We determine the biaxial strain in the (11-20) plane at which the volume per atom of ZrMoN2 (P-3m1) reaches 11.02 Å³, within 0.03 Å³, using PET-OMat-S calculations in UPET. Calculations are available only at -1.5, 0, +1.5 and +3 %.

We begin at 0 %, which gives 11.19 Å³. It is known that stretching a crystal usually gives it more volume. As the result was too high, the search moved to −1.5 % and obtained 11.01 Å³. The target of 11.02 Å³ is thus met within the tolerance, and the search stops here.